To find the pressure at which the Debye temperature of WSi2 (I4/mmm) comes to 578 K (within 2 K), I ran PET-OMAD-S calculations in UPET. Keep in mind that calculations could only be done for 0, 2.5, 5 and 10 GPa.

Starting at 0 GPa, the result is 570 K. With the first run at the end of the range already too low, the search could only move one way. Running 5 GPa gave 586 K.

Based on a straight line through the previous two runs, about 2.5 GPa should do it. Running at 2.5 GPa, the nearest option, gives 578 K. With that, the target is met within tolerance and no further runs are needed.